The aim is to identify which of 8 crystals of space group Pmm2 has a maximum zone-centre phonon frequency without LO shift of 172.1 cm⁻¹, within 20.0 cm⁻¹. The maximum zone-centre phonon frequency without LO shift is calculated for one candidate at a time, using MACE-MPA-0+D3(BJ) in MACE. For all candidates, the mean nearest-neighbour distance has already been calculated. The values are collected below.

```json
[
  {"candidate": "LiZr2BiS6", "mean nearest-neighbour distance (Å)": 2.4602},
  {"candidate": "Ti2BrN2Cl", "mean nearest-neighbour distance (Å)": 2.1727},
  {"candidate": "ScPb2BiO6", "mean nearest-neighbour distance (Å)": 2.1499},
  {"candidate": "Li2TaNbO6", "mean nearest-neighbour distance (Å)": 1.9420},
  {"candidate": "BaTiSO2", "mean nearest-neighbour distance (Å)": 2.1769},
  {"candidate": "ZrHfTi2S8", "mean nearest-neighbour distance (Å)": 2.4106},
  {"candidate": "AlInSbAs", "mean nearest-neighbour distance (Å)": 2.5723},
  {"candidate": "ZnCdHg2Te4", "mean nearest-neighbour distance (Å)": 2.7430}
]
```

Previous calculations on crystals of space group Pmm2 show a tendency for the maximum zone-centre phonon frequency without LO shift to be lower when the mean nearest-neighbour distance is larger. This tendency informs the choice of the next candidate. The first calculation is carried out for AlInSbAs and yields a maximum zone-centre phonon frequency without LO shift of 316.1 cm⁻¹. As the result is too high, a candidate with a larger mean nearest-neighbour distance is taken next. For ZnCdHg2Te4 (2.7430 Å), the calculation gives 168.9 cm⁻¹. This crystal is therefore the one sought, and the search ends after two runs.